Which of 9 crystals of the CsCl type has a bulk modulus of 191 GPa, within 6 GPa? We calculate the bulk modulus for one candidate at a time with CHGNet 0.3.0 in the chgnet package. Known values of the mean nearest-neighbour distance from earlier calculations are given for all candidates in the table below.

\begin{tabular}{lr}
\hline
candidate & mean nearest-neighbour distance (Å) \\
\hline
AlIr & 2.6124 \\
VMn & 2.4927 \\
MgSc & 3.0994 \\
LiPb & 3.0828 \\
AlRh & 2.6025 \\
AlCo & 2.4718 \\
HfV & 2.8518 \\
ZnCu & 2.5624 \\
HfCo & 2.7372 \\
\hline
\end{tabular}

Within crystals of the CsCl type, earlier results show that the bulk modulus is mostly lower when the mean nearest-neighbour distance is larger. Candidates are chosen with this in mind.

For LiPb, the first candidate, the calculation gives 32 GPa. The value is too low. VMn, with a smaller mean nearest-neighbour distance of 2.4927 Å, comes next and gives 193 GPa. With this result the target of 191 GPa is met, and the search among the crystals is complete.